This section looks at the transverse strain of Hf4SiGeSn2O16 (P-4m2). We look for the strain along [110] under uniaxial stress where it equals 0.62 %, within 0.06 %. All runs use r2SCAN in VASP. Only the following settings are possible for the runs: -1.6, -0.8, +0.8 and +1.6 %.

We start at +1.6 %. The result is -0.64 %. It is known that a crystal that is stretched in one direction usually shrinks across it. The current value is too low, so the next setting was +0.8 %. This run gave -0.32 %. Fitting a straight line to the last two runs, we expect the target at about -1.55 %. We run at -1.6 %, as close as we can get. The result is 0.63 %. This is within the tolerance of the target, so the search ends.